Computational search for a given work function in films with (110) faces that contain gold

The work function of 11 films with (110) faces that contain gold is computed candidate by candidate at the PBEsol level in Quantum ESPRESSO 7.5 until a value of 2.9 eV within 0.1 eV is obtained.

Earlier calculations provide the mean nearest-neighbour distance of every candidate, and these values are collected below.

```
candidate     crystal structure                     film  mean nearest-neighbour distance (Å)
Mn2CoAu(110)             P4/mmm                    8.4 Å                               2.4944
Ag2Au7(110)                   –  13 Å, Ag at the surface                               2.8236
MnAu4(110)                 I4/m                    4.6 Å                               2.6847
Au(110)                     bcc                   11.5 Å                               2.8054
AuW(110)              CsCl type                   13.6 Å                               2.7383
In2Au(110)         antifluorite                   11.6 Å                               2.8095
VZn2Au(110)              P4/mmm                    3.9 Å                               2.5658
Au7Pd2(110)                   –  13 Å, Pd at the surface                               2.7440
TiAu2(110)               I4/mmm                    7.2 Å                               2.7565
LaAu(110)             CsCl type                   10.5 Å                               3.0575
ZrAgAu(110)                   –  10 Å, Ag at the surface                               2.8657
```

Earlier results for films with (110) faces that contain gold show that a larger mean nearest-neighbour distance mostly goes with a smaller work function, and this trend is used to guide the choice of candidates. A value of 5.1 eV is obtained for AuW(110), the first candidate. The value exceeds the target, so a candidate with a larger mean nearest-neighbour distance is chosen. For ZrAgAu(110) (2.8657 Å), 4.4 eV is obtained. A larger mean nearest-neighbour distance is sought next because the value is too high, and LaAu(110), with a mean nearest-neighbour distance of 3.0575 Å, gives 2.9 eV. This result is within the tolerance, so this crystal was identified as the one sought.